Here I determine, with SevenNet-l3i5 calculations in SevenNet 0.13.0, the pressure at which AlIn (R-3m) has a lattice parameter a of 3.2370 Å within 0.0070 Å. I could only run the calculations at 0, 2, 4 and 8 GPa.

Starting at 8 GPa, I get 3.0990 Å. The value so far is too low. Since pressure usually shortens the lattice parameters, I moved to 4 GPa, which gave 3.1558 Å. From a straight line through the last two points, the target should lie at about -1.7 GPa. The closest setting I can use is 0 GPa, and it gives 3.2408 Å. It meets the target of 3.2370 Å within the tolerance, so I made no further runs.

All runs mentioned so far are summarized below, in the order they were done.

| pressure (GPa) | a (Å) |
|---|---|
| 8 | 3.0990 |
| 4 | 3.1558 |
| 0 | 3.2408 |